The question here is at which pressure the lattice parameter c of YNbO4 (P2_1) reaches 5.40 Å, within 0.01 Å. We answer it with SevenNet-0 calculations in SevenNet. The available settings are limited to 0, 1.5, 3 and 6 GPa.

At 0 GPa, the first calculation yields 5.48 Å. Our current value is too high, and pressure usually shortens the lattice parameters. The search therefore moves to 1.5 GPa, which gives 5.45 Å. A linear estimate from the last two runs points to about 4.0 GPa. The nearest setting we can use is 3 GPa, and it gives 5.42 Å. We are heading in the right direction, just not far enough yet. At 6 GPa the result is 5.36 Å. Here the search finds no suitable setting. Neighbours 3 GPa and 6 GPa give results on either side of 5.40 Å, and both are outside the tolerance. The best we can do is 3 GPa, at 5.42 Å. Interpolating in a straight line between the two results, the target would be reached at about 4.0 GPa.

All the runs from this section are collected in the following table, in the order in which they were done.

| pressure (GPa) | c (Å) |
|---|---|
| 0 | 5.48 |
| 1.5 | 5.45 |
| 3 | 5.42 |
| 6 | 5.36 |